Which of 13 crystals that contain magnesium has a shear modulus of 83 GPa, within 2 GPa? The shear modulus is calculated with rigid-ion Morse in LAMMPS, one candidate at a time.

From earlier calculations, the candidates have the following volumes per atom.

| candidate | structure | volume per atom (Å³) |
|---|---|---|
| MgScZnAl3O8 | R3m | 10.05 |
| Mg3Al2O6 | R3m | 10.47 |
| MgZnSi2GeO8 | Cm | 10.35 |
| Mg2ZnSiO5 | Cmme | 10.60 |
| Mg4ZnNi3O8 | P-6m2 | 11.10 |
| Mg2Zn3O5 | I-4m2 | 11.84 |
| MgCr4NiO8 | F-43m | 10.53 |
| MgZnO2 | R-3m | 9.29 |
| MgAl2O4 | R3m | 9.28 |
| MgZnO2 | P-4m2 | 11.88 |
| MgZnGeO4 | Cm | 11.97 |
| MgZn6O7 | Cm | 11.72 |
| MgGe2O5 | P-1 | 10.51 |

Earlier results for crystals that contain magnesium show that those with a larger volume per atom mostly have a lower shear modulus. This guides the choice.

1. Start with Mg2ZnSiO5: 73 GPa.
2. The result is too low. MgZnSi2GeO8, with the smaller volume per atom of 10.35 Å³, follows and gives 84 GPa.

The result meets 83 GPa within the tolerance, and this crystal is the one looked for.